Setting the mean nearest-neighbour distance of Ir (fcc) by means of pressure

At which pressure does the mean nearest-neighbour distance of Ir (fcc) come to 2.7103 Å, within 0.0010 Å? The search answers this with PBEsol calculations in VASP 6.6.1. Calculations are available only at 0, 2.5, 5 and 10 GPa.

The search starts at 5 GPa. The result is 2.6993 Å. A result that is too low calls for a change of setting. The change is chosen because pressure usually brings the atoms closer together. 2.5 GPa is taken next. It yields 2.7048 Å. A linear estimate gives about 0.0 GPa. The run is made at 0 GPa, as close as the settings allow. The result is 2.7105 Å. This is within the tolerance. The search ends here.